**Finding the strain along [001] under uniaxial stress at which Ga4SbAs3 (Cm) reaches a target minimum direct gap**

Using HSE06 in the unnamed code, we look for the strain along [001] under uniaxial stress that brings the minimum direct gap of Ga4SbAs3 (Cm) to 0.353 eV, within 0.020 eV. Keep in mind, though, that runs are possible at -1.5, 0, +1.5 and +3 % and nowhere in between.

Beginning at 0 %, the result is 0.516 eV.
That's above the target. Since one run can't tell us the direction, we add a run at +3 %, which gives 0.289 eV.
From the last two runs, a straight line suggests about +2.2 %. So +1.5 % is next, being the nearest we have, and it comes out at 0.396 eV.
No available setting reaches the target. Between +1.5 % and +3 %, which are neighbours, the results straddle 0.353 eV without either landing within the tolerance. The closer result belongs to +1.5 %, at 0.396 eV, and if we draw a straight line between the two points, the target falls at about +2.1 %.